## Which biaxial strain in the (001) plane gives CsO2 (I4/mmm) the wanted density

The task is to find the biaxial strain in the (001) plane at which CsO2 (I4/mmm) has a density of 3.965 g/cm³, to within 0.010 g/cm³. The calculations use AM05 in VASP 6.6.1. Only the settings -2, -1, 0, +1 and +2 % are available for runs.

At 0 %, the first calculation yields 3.891 g/cm³. It is known that stretching a crystal usually lowers its density. The value so far is too low, so the next run uses -1 %, with a result of 3.961 g/cm³. The result lies within the tolerance, and the target of 3.965 g/cm³ is met after two runs.